At which biaxial strain in the (001) plane does the minimum direct gap of GeC (zinc blende) come to 4.771 eV, within 0.030 eV? Calculations with HSE06@PBE in GPAW 26.7.0 answer this. Structures: relaxed in advance with PBEsol, not with the method used for these values. The accessible settings are limited to -2, -1, 0, +1 and +2 %.

At 0 %, the first result is 4.571 eV. Since the result falls short of the target and a single point gives no direction, a probe at +1 % follows. It returns 4.344 eV.

Drawing a straight line through the last two points puts the target near -0.9 %. The run at -1 %, the closest available setting, gives 4.678 eV. By a linear estimate, the target lies at about -1.6 %. Running at the nearest available setting, -2 %, gives 4.782 eV. This satisfies the tolerance, so no further runs are needed. Total: four runs.